Out of 8 crystals that contain scandium, I want one whose band gap comes to 2.475 eV within 0.100 eV. The calculations use OFR2 in VASP 6.6.1, and I do them for one candidate at a time. Earlier calculations give the mean nearest-neighbour distance for each candidate, as follows.

| candidate | structure | mean nearest-neighbour distance (Å) |
|---|---|---|
| ScCdPS | R3m | 2.49 |
| Ba2ScTaO6 | Fm-3m | 2.19 |
| YScV2O8 | I-4 | 1.82 |
| ScVO4 | I4_1/a | 1.81 |
| Sc3Sb2S | P-3m1 | 2.78 |
| ScPd2Sn | Heusler | 2.82 |
| ScHf5 | P-62m | 3.10 |
| Sc2Si | P-62m | 2.79 |

Earlier results for crystals that contain scandium show that those with a larger mean nearest-neighbour distance mostly have a smaller band gap. This relation guides the choice among the candidates. The first candidate is ScPd2Sn, with a band gap of 0.000 eV. The value lies below the target, which points to a smaller mean nearest-neighbour distance. The next candidate is YScV2O8, with 1.82 Å, and it yields 2.540 eV. YScV2O8 reaches 2.540 eV, close enough to 2.475 eV, and ends the search.